Thickness of a film with (100) faces required for a target surface energy in VWN2 (Imm2)

A target surface energy of 2.52 J/m², with a tolerance of 0.01 J/m², is set for VWN2 (Imm2). The required thickness of a film with (100) faces is located by calculations with PBE in Quantum ESPRESSO 7.5. Calculations can be carried out at 4.2, 5.7, 7.1 and 8.5 Å and at no other settings.

The search is started at 5.7 Å, where 2.58 J/m² is obtained.

This is too high, and one run does not show which way to go, so a second run is made at 8.5 Å. It gives 2.52 J/m².

This lies within the tolerance of the target, and the search is stopped here.